Screening crystals of space group R-3m for a target formation energy

Task: find which of 12 crystals of space group R-3m has a formation energy of −3.1313 eV/atom, within 0.1000 eV/atom. Formation energy is calculated one candidate at a time with r2SCAN in VASP 6.6.1. The table lists the mean nearest-neighbour distance of every candidate, taken from earlier calculations.

| candidate | mean nearest-neighbour distance (Å) |
|---|---|
| Sr3V2O8 | 1.8885 |
| Ti3Nb2N5 | 2.1429 |
| Li4ZnP2 | 2.3937 |
| TiPt | 2.7437 |
| Sr2PdPt3 | 2.9239 |
| Hf2Nb3N5 | 2.2148 |
| SrGe2PbO6 | 2.0694 |
| Ta4NbC5 | 2.2303 |
| Hf2Ti3CN4 | 2.1797 |
| Ti2Co3Ir3 | 2.6195 |
| HfFe3 | 2.5177 |
| Sr3Nb2O8 | 1.9878 |

Earlier results for crystals of space group R-3m mostly pair a larger mean nearest-neighbour distance with a higher formation energy. The next candidate is chosen on that basis. First run: Sr2PdPt3, giving −0.8841 eV/atom. The result is above target. Next is Ta4NbC5, with a smaller mean nearest-neighbour distance of 2.2303 Å, giving −0.7197 eV/atom. Ta4NbC5 shifted the value the wrong way. Mean nearest-neighbour distance does not account for everything here. To bring the value down, Sr3V2O8 (mean nearest-neighbour distance 1.8885 Å, so smaller) is tried: −3.1561 eV/atom. That meets the target within the tolerance. This crystal is the one sought, and the search ends here.